The question is this. At which share of Ag replaced by K does the Young's modulus of AgBr (rock salt) reach 24.2 GPa, within 0.5 GPa? We answer it with calculations using PBEsol in Quantum ESPRESSO. The choice is restricted. Runs are possible at 0, 25, 75 and 100 %, and not at values in between.

We start at 100 %. The result is 20.9 GPa. The opening run, at one extreme of the settings, fell short of the target. Because of this, only settings on one side are left. We try 25 % next and obtain 29.6 GPa. Drawing a straight line through the last two results, we expect the target near 72 %. We run at 75 %, the closest setting available, and obtain 24.0 GPa. This meets the target of 24.2 GPa within the tolerance. The search took three runs.